### Finding a crystal with a wanted effective hole mass among crystals of four elements

This part looks for a crystal among 13 crystals of four elements whose effective hole mass is 2.346 mₑ, with a tolerance of 0.060 mₑ. Candidates are calculated one after the other with optB88-vdW, using SIESTA 5.4.2. A separate method, PBEsol, was used to relax the crystal structures before these calculations were made.

For each candidate, the band gap has been calculated before, and the values are given in the table below.

| candidate | band gap (eV) |
|---|---|
| Y3Ga2InN6 (P3m1) | 0.983 |
| AlGaIn2O6 (R3) | 2.234 |
| ZrSn2Pb3O9 (P4mm) | 1.677 |
| AlGaIn2O6 (P-6m2) | 1.824 |
| Sc2Ge2Te3Se2 (Cm) | 0.536 |
| Al3GaIn2P6 (P-4m2) | 1.624 |
| GaBPN (P3m1) | 0.608 |
| Al2GaIn2P5 (Cm) | 1.636 |
| Ba2MgHgO4 (P4/mmm) | 0.868 |
| Sr2ZrHfO6 (I4/m) | 3.905 |
| ZrHf2Pb3O9 (P4mm) | 2.244 |
| Al6InSb5As2 (Imm2) | 0.859 |
| Li2TaNbO6 (R-3) | 2.802 |

Among crystals of four elements, a larger band gap has mostly been found together with a larger effective hole mass in earlier results, so this helped decide which candidate to try next.

The first candidate is ZrSn2Pb3O9, and its effective hole mass comes out as 1.116 mₑ. The result lies below the target, so Li2TaNbO6 is tried next, as its band gap is larger (2.802 eV). It gives 1.716 mₑ. This is too low, so the next candidate has a larger band gap: Sr2ZrHfO6, with 3.905 eV. It gives 2.352 mₑ. Since this lies within the tolerance, this crystal is the one being searched for.